Which of the 9 crystals of space group P-3m1 reaches a volume per atom of 12.771 Å³, within 0.800 Å³? We answer this by calculating candidates one at a time with PBE in VASP 6.6.1.

The candidates and their known mean atomic mass are listed in the table.

```
candidate   mean atomic mass (u)
YCd2Ge2                    91.80
Cs2BaHfS4                  88.73
Y2AlN3                     41.14
La3Mn4Si6                  61.92
Na5LiF6                    19.66
Rb3I2Br                    98.35
ZrTiCr4                    57.85
Ba2SrHf3O9                 69.45
ZrTa5C6                    89.00
```

A useful guide comes from earlier results for crystals of space group P-3m1: where the mean atomic mass is higher, the volume per atom is mostly larger as well.

1. Our first calculation was for Rb3I2Br. Its volume per atom is 49.261 Å³.
2. Since the value is too high, we picked Na5LiF6, which has a lower mean atomic mass of 19.66 u. The result is 12.172 Å³.

This crystal is the one we were looking for, so the search stops here.